Calculations with PET-OMat-S, run in UPET, are made one candidate at a time to find which of 9 crystals of space group Immm reaches a density of 10.3 g/cm³, within 0.2 g/cm³.

Already available for all candidates is the mean atomic mass, shown in the table.

| candidate | mean atomic mass (u) |
|---|---|
| BaY2NiO5 | 50 |
| BaY2PtO5 | 66 |
| Sn3Se2S | 91 |
| Ag2Mo | 104 |
| Mg6SiSn2 | 46 |
| BaY2PdO5 | 56 |
| HfIn2N3 | 75 |
| Mg5Zn2Se7 | 58 |
| Ga4Mo | 75 |

The choice here is guided by earlier results for crystals of space group Immm: a higher mean atomic mass mostly comes with a higher density.

1. The first candidate is BaY2PdO5, and its density comes out as 6.2 g/cm³.
2. Too low. A higher mean atomic mass should help, so Sn3Se2S (91 u) comes next and yields 5.6 g/cm³.
3. For Sn3Se2S, the result moved away from the target. This shows that the mean atomic mass is not the whole story. The search goes on from here. To bring the value up, the search moves to a higher mean atomic mass. With 104 u, Ag2Mo is chosen, and it gives 10.3 g/cm³.

That matches the target of 10.3 g/cm³, so this is the crystal that was sought.